Here we search for the pressure that gives AlAs (zinc blende) a density of 3.786 g/cm³, to within 0.007 g/cm³. The calculations are done with PBEsol, using GPAW 26.7.0. We cannot choose any setting we like here. The only ones we can run are 0, 1, 2 and 3 GPa.

The first run, at 0 GPa, gives 3.684 g/cm³. The value so far is too low. We know that pressure raises the density, so the next setting should lie on the side this points to. We try 1 GPa, which gives 3.734 g/cm³. The last two runs define a straight line, and that line reaches the target near 2.0 GPa. The closest setting on offer is 2 GPa. It gives 3.782 g/cm³. This is within the tolerance, so we stop. In total the search needed three runs.